The density of ZnPbNCl (P3m1) as a function of biaxial strain in the (0001) plane

At what biaxial strain in the (0001) plane does ZnPbNCl (P3m1) attain a density of 5.62 g/cm³, to within 0.03 g/cm³? Calculations with rev-vdW-DF2 in Quantum ESPRESSO 7.5 are used to answer this. Within this study, a crystal can be evaluated at -3, -1.5, 0, +1.5 and +3 % only.

The search begins at −1.5 %, where the result is 6.02 g/cm³. So far the value is too high. It is known that stretching a crystal usually lowers its density. The search therefore moves to +1.5 %, and the result is 5.74 g/cm³. Drawing a straight line through the two most recent points, one expects the target at roughly +2.8 %. The run at +3 %, the nearest available setting, gives 5.62 g/cm³. This agrees with the target of 5.62 g/cm³ within the tolerance, and the search ends after three runs.